We have 10 crystals of space group Pm that contain oxygen and want the one with an effective electron mass of 0.55 mₑ, allowing 0.02 mₑ. The effective electron mass is calculated with PBE in SIESTA for one candidate at a time.

The table below lists the band gap for each candidate, taken from earlier calculations.

```
candidate     band gap (eV)
CaZn3O4                1.45
MgZn2CdO4              0.86
MgZnCd2O4              0.57
Zn3CdO4                0.43
BaZnSeO                1.06
ScAl2InCd2O8           1.54
Ge2SeSO6               2.32
LuYSc2O6               2.99
Mg6ZnCd3O10            1.75
MgZnO2                 1.81
```

Among crystals of space group Pm that contain oxygen, earlier results show the effective electron mass mostly rising with the band gap: a larger band gap usually means a larger effective electron mass. This guides the search.

First we calculate Zn3CdO4 and obtain 0.10 mₑ.

That is too low, so the next candidate should have a larger band gap: MgZnO2, with 1.81 eV. It gives 0.26 mₑ.

The value is too low, so we choose LuYSc2O6, which has a larger band gap of 2.99 eV. The calculation gives 0.93 mₑ.

Drawing a straight line through the last two points, we expect the target at a band gap of about 2.32 eV. We pick Ge2SeSO6, whose band gap of 2.32 eV is nearest, and get 0.62 mₑ.

The search ends here without a hit. The rule that guided it, combined with what we computed, points to a band gap somewhere from 1.81 eV to 2.32 eV. There is no untried candidate in that interval, so we stop. For the record, the closest result was the one for Ge2SeSO6, at 0.62 mₑ.